The aim is to find the biaxial strain in the (0001) plane at which Ti2Si3C5 (R3m) has a density of 3.57 g/cm³, to within 0.01 g/cm³. Calculations were performed with PET-OMat-S using UPET. Calculations are available only at the following settings: -2.4, -1.2, 0, +1.2 and +2.4 %.

At +1.2 %, the initial calculation yields 3.38 g/cm³. As stretching a crystal usually lowers its density, and the value obtained so far was too low, the search continued with 0 %. The result was 3.44 g/cm³. A straight line through the last two runs reaches the target at about -2.6 %. The nearest available setting is -2.4 %, which gives 3.57 g/cm³. This value lies within the tolerance of the target, and the search stops after three runs.

All of the runs described in this section appear in the table below, ordered as they were performed.

<table>
<tr><th>strain (%)</th><th>density (g/cm³)</th></tr>
<tr><td>1.2</td><td>3.38</td></tr>
<tr><td>0</td><td>3.44</td></tr>
<tr><td>-2.4</td><td>3.57</td></tr>
</table>